A target volume per atom for CrW2CN2 (Amm2) and the strain along [100] under uniaxial stress that yields it

Which strain along [100] under uniaxial stress gives CrW2CN2 (Amm2) a volume per atom of 9.679 Å³? A result within 0.006 Å³ counts as a hit. Runs are made with PBE in CP2K 2026.2. The runs are limited to -1, -0.5, 0, +0.5 and +1 %.

At −1 %, the first run gives 9.622 Å³. The result so far is too low. We know that stretching a crystal usually gives it more volume. So the next run uses 0 %. It gives 9.681 Å³. The value lies within the tolerance. We stop after two runs. Interpolation gives a finer answer. Exactly 9.679 Å³ would need about −0.034 %.